### Finding the pressure that gives AlAs (zinc blende) a chosen longitudinal speed of sound

The goal is to find the pressure that gives AlAs (zinc blende) a longitudinal speed of sound of 5.95 km/s, within 0.02 km/s. Calculations with PBEsol in Quantum ESPRESSO are used for this. The set of possible settings is 0, 2, 4 and 6 GPa, and no others can be run.

The first run, at 0 GPa, gives 5.82 km/s. The first result, taken at the outermost setting, was under the target. The search can only move one way from there, so 4 GPa followed, giving 6.04 km/s. A linear estimate from the last two runs puts the target near 2.4 GPa. The closest setting I can use is 2 GPa. The result there is 5.94 km/s. This value is close enough to 5.95 km/s. No further runs are needed.